Target: a mean nearest-neighbour distance of 2.5392 Å for SiGeSn2 (Pm), within 0.0006 Å. Variable: strain along [001] under uniaxial stress. Method: MACE-MPA-0 in MACE. Runs are possible only at the following settings: -3, -2, -1 and 0 %.

A first calculation at 0 % gives 2.5471 Å. So far the result is too high. It is known that stretching a crystal usually moves its atoms apart. The next setting is therefore -2 %, and it yields 2.5395 Å. That lies within the tolerance, so no further run is needed. Total: two runs.